As (Cmce): reaching a target ionisation energy by varying the number of layers

The question here is at which number of layers the ionisation energy of As (Cmce) comes to 4.624 eV, to within 0.020 eV. Calculations with r2SCAN+D4 in VASP are used to find it. Before these calculations, the structures were relaxed with a different method, r2SCAN+D3(BJ). Calculations can be run only at the settings 1, 2, 3 and 5 layers.

At 1 layer, the first calculation yields 4.896 eV. Too high at the first, end-of-range setting. That leaves settings on one side only. The next, 2 layers, gives 4.626 eV. With this, the target of 4.624 eV is met within the tolerance, and we stop.